Searching crystals that contain germanium for a chosen minimum direct gap

Which of 12 crystals that contain germanium has a minimum direct gap of 0.44 eV, within 0.10 eV? We calculate the minimum direct gap for one candidate at a time, with PBEsol in the unnamed code.

Below is the formation energy of each candidate, as found in earlier calculations.

| candidate | structure | formation energy (eV/atom) |
|---|---|---|
| Mg2SiGeN4 | Pc | -0.97 |
| SiGe2PbO8 | P3m1 | -1.51 |
| Ge3N4 | I-43d | -0.11 |
| MgTiGeO5 | Amm2 | -2.50 |
| Zr3Ge3N8 | R-3m | -0.67 |
| Si2Ge3Sn | Imm2 | 0.04 |
| SiGe5N8 | I-4 | -0.28 |
| Hf2GeN4 | Pm | -1.01 |
| Si14GeSn | P-42m | 0.04 |
| Mg4Si2GeSnN8 | P1 | -0.89 |
| GeSnTe2 | R3m | -0.19 |
| Zn2SiGeAs4 | I-4 | -0.15 |

The formation energy helps us here. In earlier results for crystals that contain germanium, crystals with a higher formation energy mostly had a smaller minimum direct gap.

Our first choice is Ge3N4. The calculated minimum direct gap is 1.87 eV. This lies above the target. So we move to a higher formation energy. Si2Ge3Sn has 0.04 eV/atom and gives 0.50 eV. This crystal meets the target of 0.44 eV. The search ends after two runs.